Question: which of the 15 crystals of space group I-4m2 that contain phosphorus has a Young's modulus of 101.5 GPa, within 5.0 GPa? I calculate the Young's modulus with PBEsol in GPAW 26.7.0, one candidate at a time. Earlier calculations give the following formation energy for the candidates:

| candidate | formation energy (eV/atom) |
|---|---|
| LuCoCuP2 | −0.839 |
| LuScP2O8 | −2.987 |
| In3As2P | −0.204 |
| Al2InAs2P | −0.377 |
| Sc2AsPO8 | −2.617 |
| Al3AsP2 | −0.523 |
| In3SbP2 | −0.136 |
| AlIn2P3 | −0.330 |
| Al2InAsP2 | −0.403 |
| In3AsP2 | −0.211 |
| Lu2VPO8 | −3.005 |
| Al2InP2N | −0.466 |
| Al3PN2 | −0.919 |
| AlIn2AsP2 | −0.311 |
| Al3As2P | −0.475 |

My choice follows earlier results for crystals of space group I-4m2 that contain phosphorus, in which a higher formation energy mostly came with a lower Young's modulus. I start with AlIn2AsP2: 86.9 GPa. That is below the target. I move to a lower formation energy and take Al3AsP2 (−0.523 eV/atom), which gives 110.5 GPa. Linear estimate: a formation energy of about −0.442 eV/atom. Among the remaining crystals Al2InP2N comes closest at −0.466 eV/atom. It gives 115.0 GPa. For Al2InP2N the value went the wrong way despite its formation energy, so the rule of thumb does not hold every time. The search continues. Since the value is too high, I pick AlIn2P3, whose formation energy is higher at −0.330 eV/atom. Result: 93.4 GPa. Too low. I switch to a lower formation energy, choosing Al2InAsP2 at −0.403 eV/atom: 99.2 GPa. That is the one. I stop here.